We searched for the share of S replaced by Se that brought the Young's modulus of Cd2HgS3 (P3m1) to 78.3 GPa, within 2.0 GPa, using Stillinger-Weber calculations performed with LAMMPS 22 Jul 2025. The grid of settings comprised 0, 16.7, 66.7, 83.3 and 100 % only.

At 16.7 %, the initial calculation yielded 84.7 GPa. The value was too high. To establish which way to proceed, a second run was carried out at 83.3 %, with the result 70.9 GPa. A linear estimate from the last two runs placed the target near 48 %, so the next run was made at 66.7 %, the closest available setting. It gave 73.8 GPa. Although the target of 78.3 GPa fell between the results of the adjacent settings 16.7 % and 66.7 %, neither was within the tolerance. The nearest result was 73.8 GPa, obtained with 66.7 %. Interpolating linearly gave an estimate of about 46 % for the target.